We search 14 crystals that contain oxygen for a degree of spin polarisation near the Fermi level of 71.84 %, allowing 2.00 % either way. One candidate at a time, the degree of spin polarisation near the Fermi level is calculated with r2SCAN+rVV10 in VASP. For every candidate, the mean atomic mass is known in advance and listed below.

| candidate | structure | mean atomic mass (u) |
|---|---|---|
| RuBiO3 | cubic perovskite | 71.6 |
| V2O3 | R-3c | 30.0 |
| Sr2HfRuO6 | P4/mmm | 55.1 |
| Sr2NbFeO6 | P4/mmm | 42.0 |
| NiO2 | rutile | 30.2 |
| Ga2Fe2O5 | P-3m1 | 36.8 |
| CoO | rock salt | 37.5 |
| TiTaO4 | R-3m | 48.8 |
| NbFePb2O6 | P4/mmm | 65.9 |
| Ba2NbFeO6 | P4/mmm | 51.9 |
| CoH2O2 | P-3m1 | 18.6 |
| BiFeO3 | cubic perovskite | 62.6 |
| CuO2 | Fmmm | 31.8 |
| VO2 | fluorite | 27.6 |

When choosing among crystals that contain oxygen, it helps that a higher mean atomic mass has mostly gone with a lower degree of spin polarisation near the Fermi level in earlier results for such crystals. We let this guide the search.

Our first calculation is for Sr2HfRuO6, with a result of 99.96 %. The value lies above the target, so we turn to RuBiO3, whose mean atomic mass of 71.6 u is higher. It comes out at 71.84 %. That makes this crystal the one we wanted, and the search is done.